The strain along [001] under uniaxial stress at which MgZn4O5 (C2/m) reaches the minimum direct gap I was after

At which strain along [001] under uniaxial stress does the minimum direct gap of MgZn4O5 (C2/m) come to 2.36 eV, within 0.01 eV? I tried to answer this with r2SCAN calculations in the unnamed code. The settings available to me were limited to 0, +0.75, +1.5 and +2.25 %.

The first calculation, at 0 %, comes out at 2.41 eV. At the edge of the available range, the first setting gives a value above the target. The search is thus restricted to one side. Setting +1.5 % is tried next and yields 2.36 eV. That is close enough to the target of 2.36 eV, so the search ends after two runs.